**Debye temperature as a selection criterion within crystals that contain zirconium**

The question here is which of 9 crystals that contain zirconium has a Debye temperature of 525.69 K, within 6.00 K. The Debye temperature was calculated with SevenNet-l3i5 in SevenNet, for one candidate at a time.

From earlier calculations, the mean nearest-neighbour distance of each candidate is known. We list these values here.

\begin{tabular}{lrr}
\hline
candidate & structure & mean nearest-neighbour distance (Å) \\
\hline
Zr3Co3Si2Ge & P-6 & 2.53 \\
Zr2HfN3 & C2/c & 2.27 \\
ZrSnPb2O6 & P4/mmm & 2.24 \\
ZrW2Si2 & I4/mmm & 2.57 \\
Ba2ZrRuO6 & Fm-3m & 2.22 \\
ZrMo3CN3 & P3m1 & 2.19 \\
Zr3Hf2O10 & C2/m & 2.20 \\
Mg4ZrGeO8 & C2/m & 1.98 \\
Zr2Ta3NbN6 & P-6m2 & 2.22 \\
\hline
\end{tabular}

Earlier results for crystals that contain zirconium show that those with a larger mean nearest-neighbour distance mostly have a lower Debye temperature. We use this to guide the choice of candidates.

Starting with Zr3Co3Si2Ge, we obtain a Debye temperature of 387.64 K. The value lies below the target. A crystal with a smaller mean nearest-neighbour distance is therefore next: Zr2HfN3, whose mean nearest-neighbour distance is 2.27 Å. It gives 526.79 K. This crystal satisfies the target of 525.69 K, which ends the search.